## Reaching a target density in Mg2CdPI2Cl (P4/mmm) by adjusting the strain along [001] under uniaxial stress

Which strain along [001] under uniaxial stress gives Mg2CdPI2Cl (P4/mmm) a density of 4.21 g/cm³, within 0.01 g/cm³? Calculations with PBE, carried out in GPAW 26.7.0, settle this. The accessible settings are limited to -2, -1, 0, +1 and +2 %.

The first setting tried is +2 %. It gives 4.18 g/cm³. Because stretching a crystal usually lowers its density, the search can respond to a value that is too low in a definite way. It continues with 0 %. That run gives 4.23 g/cm³.

Fitting a straight line through the last two runs suggests about +0.8 %. At +1 %, the nearest available setting, the value is 4.21 g/cm³. This meets the target of 4.21 g/cm³ within the tolerance. Three runs were needed in total.